This memo records a search among 11 crystals of three elements for an effective hole mass of 2.06 mₑ within 0.10 mₑ, calculating one candidate at a time with PBEsol in GPAW 26.7.0. The geometries used here come from an earlier relaxation with PBE. Band gap for each candidate, from earlier calculations:

```
candidate	structure	band gap (eV)
Ge3SnO8	Cmmm	0.548
SrSnSe2	Fd-3m	1.399
Zn3CdTe4	P3m1	0.683
MnAl2Te4	I-42m	0.774
Al3As2P	P3m1	1.277
B4SbP3	P-43m	0.804
GeSiC2	P-4m2	1.420
Ba2CaCl6	I4/mmm	4.456
Rb4SeS4	P-43m	1.446
ZrHfO4	Cmmm	3.515
MgCO3	R-3c	4.923
```

Guide for crystals of three elements: a larger band gap mostly means a larger effective hole mass, according to earlier results. First run: MgCO3, giving 3.21 mₑ. Since the value exceeds the target, Ba2CaCl6 is chosen next for its smaller band gap of 4.456 eV. Result: 2.01 mₑ. This is the crystal sought, and the search ends.